Among 14 crystals of four elements, I searched for one with a volume per atom of 16.2 Å³, within 1.0 Å³. The calculations used PBE in VASP 6.6.1, one candidate per run. The mean atomic mass is already known for each candidate. Here it is:

| candidate | mean atomic mass (u) |
|---|---|
| MgBe2Te2O (P6/mmm) | 52.25 |
| SiGeTe2S2 (I4/mmm) | 70.01 |
| ScInTeSe (P4/mmm) | 91.59 |
| ZnInC2N2 (P-1) | 38.71 |
| Ga3InAsP (P6mm) | 71.65 |
| MgZn2TeS2 (P-4m2) | 57.80 |
| CuGe3Sb2I (P4/mmm) | 93.12 |
| AgSn2SeI3 (P1) | 114.99 |
| In8Ag5Pb2Sb (P1) | 124.63 |
| Hf2SiOF2 (P-3m1) | 73.18 |
| AgSn2SeI3 (P-6m2) | 114.99 |
| BaPtPbSe3 (P3m1) | 129.42 |
| TiGeSn2Se6 (Fm-3m) | 83.17 |
| Zr2PdSi4Ge (Amm2) | 59.23 |

I went by a trend seen in earlier results for crystals of four elements. Those with a higher mean atomic mass mostly have a larger volume per atom. I started with TiGeSn2Se6, which gives 25.5 Å³. The value is too high. Next came MgZn2TeS2, with a lower mean atomic mass of 57.80 u. That gives 25.3 Å³. That is too high. So the next candidate has a lower mean atomic mass: ZnInC2N2, at 38.71 u. It gives 16.1 Å³. So ZnInC2N2 fits, with a result of 16.1 Å³. I needed three runs to get there.